For SrZrAl2O6 (I-42m), I want to know at which pressure the mean nearest-neighbour distance equals 1.983 Å to within 0.001 Å. I run LAMMPS with rigid-ion Morse at a series of settings to find out. For this question I am limited to the settings 0, 2.5, 5 and 10 GPa, and I cannot place runs between them.

At 0 GPa I get 1.990 Å.

The value so far was too high. Since pressure usually brings the atoms closer together, I moved to 5 GPa, on the side this points to, and obtained 1.977 Å.

A straight line through the last two runs reaches the target at about 2.7 GPa. The nearest available setting is 2.5 GPa, which gives 1.983 Å.

That is close enough to the target of 1.983 Å, and the search ends here.